Among 8 crystals of space group P-3m1, one is sought whose density equals 4.91 g/cm³ to within 0.30 g/cm³. Calculations with PBE in the unnamed plane-wave code are made for a single candidate at a time.

Each candidate's mean atomic mass is known beforehand and is given in the table below.

| candidate | mean atomic mass (u) |
|---|---|
| Mg2O | 21.5 |
| Hf3NbO2 | 110.1 |
| Sc2GaN3 | 33.6 |
| Sn3Sb2 | 119.9 |
| GaIr5 | 171.8 |
| GeSe5 | 77.9 |
| HfTi5N6 | 41.8 |
| Mg3Ge3N2 | 39.9 |

Among crystals of space group P-3m1, a higher mean atomic mass has mostly gone with a higher density in earlier results. This trend is used to choose which candidate to try. The first candidate is HfTi5N6, whose density comes out at 6.97 g/cm³. The result lies above the target. The next choice, Sc2GaN3, has a lower mean atomic mass of 33.6 u and gives 5.12 g/cm³. This crystal is therefore the one being looked for.